The aim was to find which of 13 crystals of the CsCl type has a Drude plasma energy of 9.567 eV, within 0.200 eV. Candidates were calculated one after another using PBE in FLEUR. The crystal structures had been relaxed beforehand with a different method, PBEsol. The Fermi velocity of each candidate is known from earlier calculations and is listed below.

```
candidate	mean Fermi velocity (×10⁵ m/s)
LaMg	3.7
YZn	2.9
TiRu	7.3
YTl	3.6
ZnAu	14.6
TaMo	8.1
MgPd	7.9
AlRu	5.7
WSi	4.7
YAu	6.1
LuAu	7.2
NbV	4.2
CaCd	7.0
```

In earlier results for crystals of the CsCl type, crystals whose Fermi velocity is higher mostly have a higher Drude plasma energy. We rely on this trend when selecting candidates. We started with TiRu, which gave 4.998 eV. Since the value was below the target, we chose a crystal with a higher Fermi velocity. The choice was ZnAu, at 14.6 ×10⁵ m/s, which gave 9.494 eV. It is therefore the crystal that was looked for. The search required two runs.